Wanted is the share of Ti replaced by Ta at which the film height of TiS2 (sheet) comes to 2.572 Å, give or take 0.010 Å. The answer comes from calculations with GFN1-xTB in tblite 0.8.0. The available settings are limited to 0, 6.25, 11.11 and 25 %.

The first run, at 25 %, gives 2.775 Å. At the extreme setting of the first run, the value is too high. This leaves settings on one side only. The search moves to 11.11 %. It gives 2.772 Å. The value moved the right way but is still short of the target. Going on to 6.25 % gives 2.747 Å. The last step went the right way, but not far enough. The next run goes further, to 0 %. It gives 2.576 Å. This meets the target of 2.572 Å. The search took four runs.